# Screening of crystals that contain indium for a target density

The question is which of 13 crystals that contain indium has a density of 3.610 g/cm³, within 0.200 g/cm³. The density is calculated for one candidate at a time with PBEsol in the unnamed code. The candidates are listed below with their mean atomic mass, which is known beforehand.

```
candidate             mean atomic mass (u)
InNi (P6/mmm)                         86.8
Mg2AlIn (P2/m)                        47.6
AlGa2InSe6 (R3)                       75.5
InSbSe4 (Cmmm)                        92.1
CaIn2O4 (spinel)                      47.7
In3Pt2 (P-3m1)                       146.9
InSn (NiAs type)                     116.8
In2Cd (antifluorite)                 114.0
In3Pb (Cmmm)                         137.9
Sc4InBN6 (P3m1)                       32.5
InAg2Sn (P2/m)                       112.3
AlIn3Au2Sb6 (C222)                   124.7
InAgO (P-42m)                         79.6
```

In earlier results for crystals that contain indium, the mean atomic mass and the density mostly rise together, a higher mean atomic mass corresponding to a higher density. This trend directs the search.

For AlIn3Au2Sb6, the first candidate, the calculation gives 6.566 g/cm³. This is too high, so a crystal with a lower mean atomic mass is taken next: AlGa2InSe6, with a mean atomic mass of 75.5 u. It gives 5.697 g/cm³. Being above the target, the result points to a crystal with a lower mean atomic mass. For Mg2AlIn, with 47.6 u, the calculation gives 3.742 g/cm³. The crystal sought has thereby been found, after three runs in total.